## Search over the share of S replaced by Se for a desired maximum gap near the Fermi level of AlAgS2 (P3m1)

We want to find the share of S replaced by Se at which AlAgS2 (P3m1) has a maximum gap near the Fermi level of 3.941 eV, allowing a tolerance of 0.040 eV. The calculations use r2SCAN0 in the unnamed code. The calculations are restricted to the following settings: 0, 5.56, 12.5 and 25 %.

Starting at 25 %, we obtain 3.221 eV. Since the value from the first run is too low and that run already used the end of the range, every remaining candidate lies on one side. The next candidate, 12.5 %, gives 3.643 eV. Based on a linear estimate through the last two runs, the target should lie at about 3.7 %. At 5.56 %, the nearest available setting, the result is 3.792 eV. That moved in the right direction, though not far enough. Continuing to 0 % gives 3.943 eV. This is within the tolerance, and the search ends with four runs in total. For reference, interpolation between the runs gives about 0.07 % as the setting for exactly 3.941 eV.